Using VASP with r2SCAN, I looked for the pressure at which the density of HfTi2Pb3O9 (Cmmm) came to 9.141 g/cm³, allowing a deviation of 0.020 g/cm³. Only the settings 0, 2, 4 and 8 GPa were available for runs, so I could not check anything in between.

My first run was at 0 GPa. It gave 8.955 g/cm³.

The result so far was too low, and pressure raises the density. That pointed to 2 GPa as the next setting, which gave 9.054 g/cm³.

A straight line through the last two runs reached the target at about 3.8 GPa. The nearest available setting was 4 GPa, which gave 9.149 g/cm³.

With that run inside the tolerance, the search was complete after three runs.